Finding the shear strain between [1-100] and [11-20] that gives Cu3TeS3Cl (R3m) the required band gap

Target: a band gap of 0.746 eV for Cu3TeS3Cl (R3m), within 0.005 eV. Setting varied: shear strain between [1-100] and [11-20]. Method: PBEsol in VASP. Only the settings 0, +1.5, +3 and +4.5 % can be used here, so any value in between has to be judged from these runs.

We start at +4.5 %. This gives 0.642 eV. Starting from an extreme setting, the first result was too low. Settings on that side are exhausted by definition, so we move inward to +3 %. The result there is 0.682 eV. From a linear estimate through the last two points, the target should be reached at roughly +0.6 %. Running at the nearest setting, 0 %, gives 0.748 eV. That result is close enough to the target, and the search ends.